Using VASP 6.6.1 with PBEsol, we searched for the biaxial strain in the (001) plane that brought the volume per atom of WSi2 (I4/mmm) to 12.618 Å³, within a tolerance of 0.040 Å³. Only the settings -3.6, -2.4, -1.2 and 0 % were available for the calculations.

We started at 0 % and obtained 13.379 Å³. It is known that stretching a crystal usually gives it more volume. As the current value was too high, -1.2 % was tried next and yielded 13.120 Å³. A linear estimate based on the last two runs gave about -3.5 %, and the next calculation was made at the nearest setting, -3.6 %. It gave 12.626 Å³. This value fell within the tolerance, so the search was concluded after three runs.